A target maximum zone-centre phonon frequency without LO shift among crystals of space group C2/m

The question is which of 12 crystals of space group C2/m has a maximum zone-centre phonon frequency without LO shift of 175.64 cm⁻¹, within 20.00 cm⁻¹. I calculated the maximum zone-centre phonon frequency without LO shift with PET-MAD-S 1.6 in UPET, one candidate at a time. These are the mean nearest-neighbour distance values from earlier calculations, one per candidate:

| candidate | mean nearest-neighbour distance (Å) |
|---|---|
| TiGa6W | 2.64 |
| Zr3HfN4 | 2.27 |
| Hf2Ta3C5 | 2.24 |
| Cd8Se5S3 | 2.77 |
| TiNbAl6 | 2.70 |
| Hf3CN2 | 2.26 |
| Ga4Ru3 | 2.52 |
| HfW2SnSe8 | 2.58 |
| Al6CuRu2 | 2.56 |
| Cd8Te4Se3S | 2.87 |
| Hf3As4 | 2.64 |
| Li3Zn2Bi2 | 2.72 |

Earlier results for crystals of space group C2/m show that a larger mean nearest-neighbour distance mostly goes with a lower maximum zone-centre phonon frequency without LO shift, so that's a useful guide for picking the next candidate.

Starting with Cd8Se5S3, the calculated maximum zone-centre phonon frequency without LO shift is 229.59 cm⁻¹. That's too high, so next is a crystal with a larger mean nearest-neighbour distance: Cd8Te4Se3S, at 2.87 Å. It gives 179.98 cm⁻¹. This one meets the target of 175.64 cm⁻¹, so the search ends here after two runs.